This search looks for the biaxial strain in the (001) plane that brings the mean nearest-neighbour distance of TaAl3 (I4/mmm) to 2.7634 Å (tolerance 0.0040 Å). Calculations use PBEsol in the unnamed plane-wave code. The available settings are limited to -1, 0, +1 and +2 %, and the answer must be sought among these.

Run 1 at +1 % gives 2.7346 Å.

The value so far is too low. Since stretching a crystal usually moves its atoms apart, the next run uses +2 %, which gives 2.7617 Å.

That is within the tolerance, so the search stops here after two runs.